For Fe3NiP4 (Pm), which strain along [100] under uniaxial stress brings the volume per atom to 11.267 Å³, give or take 0.010 Å³? We find out by running PBEsol in GPAW. In this set of calculations, runs are possible at -1.5, 0, +1.5 and +3 % and nowhere in between.

A first run at +3 % comes out at 11.425 Å³. The current value is too high. From physics, stretching a crystal usually gives it more volume, so the search moves on to +1.5 %. The result is 11.346 Å³. A straight line through the last two runs reaches the target at about 0.0 %. The nearest available setting is 0 %, and it gives 11.265 Å³. That meets the target, so we stop after three runs.

For reference, every run from this section is collected in the following table, from first to last.

```
strain (%),volume per atom (Å³)
3,11.425
1.5,11.346
0,11.265
```